### Tuning the density of TiC (rock salt) by pressure

For TiC (rock salt), the pressure is varied until the density is 5.084 g/cm³ within 0.008 g/cm³. All runs use PBEsol in Quantum ESPRESSO 7.5. The settings open to calculation are 0, 3, 6 and 9 GPa, and no others.

The first run, at 0 GPa, gives 5.026 g/cm³.

The value so far is too low. Since pressure raises the density, the next run uses 6 GPa, which gives 5.136 g/cm³.

The last two runs, joined by a straight line, put the target at about 3.2 GPa. The run at 3 GPa, nearest available, gives 5.082 g/cm³.

This is within the tolerance. The search is complete after three runs.

Each run described above appears in the following table, in chronological order.

```
pressure (GPa)  density (g/cm³)
0                         5.026
6                         5.136
3                         5.082
```